Locating a crystal with a chosen effective hole mass among crystals that contain scandium

The question is which of 8 crystals that contain scandium has an effective hole mass of 5.16 mₑ, within 0.04 mₑ. We calculate the effective hole mass for one candidate at a time, with PBEsol in SIESTA 5.4.2.

The following table gives, for each candidate, the band gap as found in earlier calculations.

```
candidate    structure  band gap (eV)
Sc2GeSnO7           Cm          3.162
ScAgO2            R-3m          2.103
Sc2AlInO6        P-6m2          2.460
Sc4InN5           R-3m          0.376
ScTaO4           P-4m2          2.450
Y4Sc2GaInN8         Cm          0.690
YScAlGaN4         P2/m          0.717
Sr2ScNbO6       P4/mmm          0.625
```

To guide the choice, we rely on a trend seen in earlier results for crystals that contain scandium: where the band gap is larger, the effective hole mass is mostly larger as well.

1. We begin with YScAlGaN4. Result: 0.23 mₑ.
2. Since we are below the target, we move to a larger band gap. Sc2GeSnO7, at 3.162 eV, gives 5.19 mₑ.

The search is complete: this is the crystal we were after, found after two runs.